The task is to find the thickness of a film with (11-20) faces at which MgHgTeSe (R3m) has a minimum direct gap of 1.00 eV, within 0.04 eV. The calculations use PBEsol in Quantum ESPRESSO. Runs are possible only at 4.4, 6.7, 8.9 and 11.1 Å.

A first calculation at 8.9 Å yields 1.25 eV.

This is too high. One run does not show which way to go, so a second run follows at 6.7 Å. It gives 1.36 eV.

The value moved away from the target, so the direction was wrong. A run on the other side, at 11.1 Å, gives 0.98 eV.

This meets the target of 1.00 eV. The search took three runs.